Searching crystals that contain sulfur for a target effective hole mass

The question here is which of 10 crystals that contain sulfur has an effective hole mass of 0.21 mₑ, within 0.03 mₑ. We calculate the effective hole mass one candidate at a time, with PBEsol in SIESTA. Before these calculations, the crystal structures had been relaxed with r2SCAN.

Earlier calculations give the band gap of all candidates, collected in the following table.

```
candidate           band gap (eV)
Cd5TeSe2S2 (I-4m2)          0.509
Hg2Pb4SeS5 (P3m1)           0.511
Cd2Ag4GeSnS8 (Pm)           0.543
MgCd5S6 (P31m)              1.542
Cs4Au6S5 (P31m)             2.320
Pb2SeS (P3m1)               1.211
ZnCd4Se2S3 (R3m)            0.625
Zr3HfS8 (P-4m2)             0.737
Cd12TeSe2S9 (P31m)          0.540
Zn3Cd3Te4SeS (Pm)           0.333
```

Earlier results for crystals that contain sulfur show that those with a larger band gap mostly have a larger effective hole mass. This guides which candidate to try next.

For Cd12TeSe2S9, the first candidate, we get 0.28 mₑ. We need to come down, so we try Cd5TeSe2S2, whose band gap of 0.509 eV is smaller. The calculation gives 0.19 mₑ. The result lies within the tolerance, which makes this crystal the answer.